**Selection of a crystal by minimum direct gap from crystals that contain sulfur**

Among 14 crystals that contain sulfur, a crystal with a minimum direct gap of 3.43 eV, within 0.10 eV, was sought. Candidates were calculated one after another with r2SCAN+D3(BJ) in VASP. Each candidate was listed with its mean atomic mass, which was known beforehand.

```
candidate          mean atomic mass (u)
BS (R-3m)                            21
Ga7InSe7S (P3m1)                     74
HfSn2S6 (C2/m)                       68
Pt2Sn3S10 (C2/m)                     71
ZrSeS (P2_1/m)                       67
MgCdS2 (P3m1)                        50
Sb4Te3Se2S (Cm)                     106
ZrHf2TiSe6S2 (Cm)                    86
Sb4Se3S3 (Pmc2_1)                    82
Pd3P2S8 (P-3m1)                      49
HgS (Pnma)                          116
GaIn3Te2S2 (P3m1)                    92
In4TeSeS2 (P3m1)                     91
Al4Se3S (P3m1)                       47
```

Earlier results for crystals that contain sulfur had shown that those with a higher mean atomic mass mostly had a smaller minimum direct gap. This guided the choice of candidates.

The first candidate was HgS, with a minimum direct gap of 2.28 eV. The value lay below the target. Sb4Se3S3, with a lower mean atomic mass of 82 u, was calculated next and gave 1.25 eV. The result for Sb4Se3S3 moved away from the target, against the rule of thumb, so the mean atomic mass was not all that counted. The search went on. A result that low called for a lower mean atomic mass. The next candidate, BS, with a mean atomic mass of 21 u, gave 3.40 eV. This was the crystal that had been looked for, and the search ended.